We search 16 crystals of space group Pm for a crystal with a maximum zone-centre phonon frequency without LO shift of 919.9 cm⁻¹, accepting deviations up to 30.0 cm⁻¹. Each candidate is calculated separately with PET-OMat-S in UPET.

The following table lists the mean nearest-neighbour distance of each candidate, as known from earlier calculations.

| candidate | mean nearest-neighbour distance (Å) |
|---|---|
| VNi3Si3Ge | 2.3501 |
| Mg5ZnSe5S | 2.5294 |
| Mg2ZnCdSe4 | 2.5517 |
| MgCdCu2O4 | 1.9917 |
| Hf2TiVO8 | 1.8854 |
| CoNi3B4 | 1.9583 |
| HfNb2WSi4 | 2.5331 |
| Ta2NbAsO10 | 1.8739 |
| Co3PtSi3Ge | 2.3180 |
| AlAgTe2 | 2.7410 |
| Al3InP2N2 | 2.0845 |
| VSnN2F2 | 1.9925 |
| CoPd3Pt4Si8 | 2.3984 |
| IrRu7Si6Ge2 | 2.4527 |
| Si5PbN8 | 1.7709 |
| Mg2ZnCdTe4 | 2.7557 |

The choice of candidate follows a trend seen in earlier results for crystals of space group Pm: where the mean nearest-neighbour distance is larger, the maximum zone-centre phonon frequency without LO shift is mostly lower.

The calculation for Si5PbN8, the first candidate, yields 980.7 cm⁻¹. To bring the value down toward the target, a crystal with a larger mean nearest-neighbour distance is chosen next: Ta2NbAsO10, at 1.8739 Å, which gives 906.7 cm⁻¹. The crystal therefore matches the target within the tolerance and is the one the search was looking for.